Among 10 crystals that contain copper, one with a density of 8.84 g/cm³, within 0.20 g/cm³, was sought. Candidates were calculated one after another with PET-OMat-S in UPET 0.3.1. The table below gives the known mean atomic mass of every candidate.

\begin{tabular}{lr}
\hline
candidate & mean atomic mass (u) \\
\hline
Al4Ni4CuIr (Cm) & 59.85 \\
Cu2PI (R-3m) & 71.24 \\
CuRu2 (I4/mcm) & 88.56 \\
BaInCuH6 (F-43m) & 35.75 \\
Cu3SbTe4 (Fmm2) & 102.85 \\
AlCuPt2 (P3m1) & 120.17 \\
Ni4CuAgSn2 (Pm) & 80.45 \\
LiCuAgS2 (I-4m2) & 48.50 \\
Al7Co2Cu3Ru2 (P4mm) & 49.97 \\
TiCu (CsCl type) & 55.71 \\
\hline
\end{tabular}

The search drew on earlier results for crystals that contain copper, in which a higher mean atomic mass mostly coincided with a higher density.

The first candidate was LiCuAgS2, with a calculated density of 4.86 g/cm³. Too low. A higher mean atomic mass was sought, and CuRu2, at 88.56 u, gave 10.92 g/cm³. A linear estimate from the last two results placed the target near a mean atomic mass of 74.81 u. The closest candidate left was Cu2PI, at 71.24 u, which gave 6.47 g/cm³. A straight line through the last two results put the target at a mean atomic mass of about 80.46 u. Of the remaining candidates, Ni4CuAgSn2 came nearest (80.45 u) and gave 9.47 g/cm³. The search ended without a match. Based on the results so far and the rule that guided the search, the wanted crystal was expected to have a mean atomic mass between 71.24 u and 80.45 u, but no untried candidate fell in that range. The closest result was that of Ni4CuAgSn2, at 9.47 g/cm³.